## Which biaxial strain in the (0001) plane gives Li2MgMn3O8 (R-3m) the wanted mean nearest-neighbour distance

I looked for the biaxial strain in the (0001) plane that brings the mean nearest-neighbour distance of Li2MgMn3O8 (R-3m) to 1.939 Å, within 0.001 Å, using CHGNet 0.3.0 in the chgnet package and trying one setting after another. Bear in mind that the calculations can be set up at -2.4, -1.6, -0.8 and 0 % and at no other settings.

I started at 0 % and got 1.950 Å. The value so far was too high, and since stretching a crystal usually moves its atoms apart, the next setting had to lie on the side that corrects this. I chose -1.6 %, which gave 1.939 Å. Since this lies within the tolerance, the search was complete after two runs.